Using VASP 6.6.1 with PBE, we vary the biaxial strain in the (001) plane for Fe3RhN (Pm-3m) until its in-plane stress comes to 3.6 GPa, within 0.4 GPa. The available runs cover -1, -0.5, +0.5 and +1 % and no other settings.

At -1 %, the first result is -3.8 GPa. So far the result is too low. It is known that more stretching needs more tensile stress. This points to +0.5 % as the next setting, which yields 1.7 GPa.

A linear estimate from the last two runs puts the target near +1.02 %. We run at +1 %, the closest available setting, and obtain 3.4 GPa. The result is close enough to 3.6 GPa, and no further runs are needed.